Target: a volume per atom of 12.5 Å³ for WSi2 (P6_222), within 0.1 Å³. The setting to vary is the biaxial strain in the (0001) plane. All runs use r2SCAN in VASP. Settings are fixed in advance. They are -4.5, -3, -1.5 and 0 %, and runs are possible at these only.

First run: at 0 %, the value is 13.3 Å³. The value so far is too high. It is known that stretching a crystal usually gives it more volume. The next setting is therefore -3 %. It gives 12.8 Å³.

The last two runs define a straight line. It meets the target near -4.8 %. The run is made at -4.5 %, the nearest setting, and gives 12.5 Å³. This is within the tolerance. The search ends.